### Adjusting the biaxial strain in the (100) plane to bring SnO2 (rutile) to a target maximum zone-centre phonon frequency without LO shift

At what biaxial strain in the (100) plane does the maximum zone-centre phonon frequency without LO shift of SnO2 (rutile) reach 742.37 cm⁻¹, within 0.80 cm⁻¹? To be settled by PBEsol+D3(BJ)-ATM+SOC calculations in the unnamed plane-wave code. Only -0.75, 0, +0.75 and +1.5 % can be run, and nothing else is available.

First run at 0 %: 747.36 cm⁻¹. That is above the target. With only one point the direction is unclear, so a second run at +0.75 %, giving 741.84 cm⁻¹. This is close enough to 742.37 cm⁻¹, so the search ends here, after two runs. The runs, interpolated, would give exactly 742.37 cm⁻¹ at about +0.678 %.